**Finding a wanted mean nearest-neighbour distance among crystals that contain cobalt**

Here we go through 16 crystals that contain cobalt, calculating the mean nearest-neighbour distance of one at a time with PBE in VASP 6.6.1, until one reaches 2.79 Å within 0.03 Å. We already know the mean atomic mass of all candidates. It is listed here.

```
candidate   structure  mean atomic mass (u)
Al4Co2NiPt       Amm2                  59.9
ZrCoH3           Cmcm                  30.6
CoAg2Pb       Heusler                 120.5
CoIrW6           Pm-3                 169.3
Na5CoSO2       P4/mmm                  26.4
MnFeCoNi         Pmmm                  57.1
Fe3Co2Pt        P-3m1                  80.1
CoNi2RuSi8       P2/m                  41.8
Al2CoRu       Heusler                  53.5
La2CoNiTe6        R-3                 116.1
Co3Cu2          P-3m1                  60.8
LaYCo6Sn4      P6/mmm                  88.0
CoNi2Pd           R3m                  70.7
Co2Cu          P4/mmm                  60.5
Cr2TlCo       Heusler                  91.8
CoNiB2         Pmn2_1                  34.8
```

Earlier results for crystals that contain cobalt show that those with a higher mean atomic mass mostly have a larger mean nearest-neighbour distance. This guides the choice of candidates. The first candidate is Co2Cu, and its mean nearest-neighbour distance comes out as 2.38 Å. Too low, so we pick a higher mean atomic mass. For La2CoNiTe6, with 116.1 u, we get 2.78 Å. The search ends here, since this crystal is the one sought.